We're looking among 10 crystals that contain hafnium for one with a bulk modulus of 278.14 GPa, to within 9.00 GPa. We work through them one by one, using optB88-vdW in SIESTA.

Here is the volume per atom of each candidate, from earlier calculations:

```
candidate	structure	volume per atom (Å³)
ZrHfN2	P4/mmm	12.0
HfGeN2	P4/mmm	12.2
HfTe2	CdI2 type	31.3
HfSe2	CdI2 type	25.6
HfSO	P2_13	15.4
HfN	rock salt	11.7
HfTe2	Pa-3	30.1
HfSeS	P-3m1	24.2
ZrHf2Se6	P-31m	25.7
HfSeS	P3m1	24.0
```

For crystals that contain hafnium, a larger volume per atom has mostly gone with a lower bulk modulus in earlier results, so that's a useful guide here.

Our first calculation is for ZrHfN2, and it gives 252.08 GPa. Too low. Next is HfN, whose volume per atom is smaller at 11.7 Å³, and it gives 271.92 GPa. So the search stops here: this crystal is the one, found after two runs.